Finding the pressure that gives HfTi2Pb3O9 (Cmmm) the lattice parameter c we want

For HfTi2Pb3O9 (Cmmm), we look for the pressure that brings the lattice parameter c to 3.980 Å, within 0.003 Å. Each run uses PBEsol in VASP 6.6.1. The runs are limited to 0, 2, 4, 6 and 8 GPa, and nothing in between.

Running first at 0 GPa, we get 4.006 Å. Right now we are too high. Here the physics helps: pressure usually shortens the lattice parameters. That points us to 4 GPa, which gives 3.979 Å. Close enough: the result sits within the tolerance, so the search ends here. Interpolating between our runs, exactly 3.980 Å lies at about 3.85 GPa.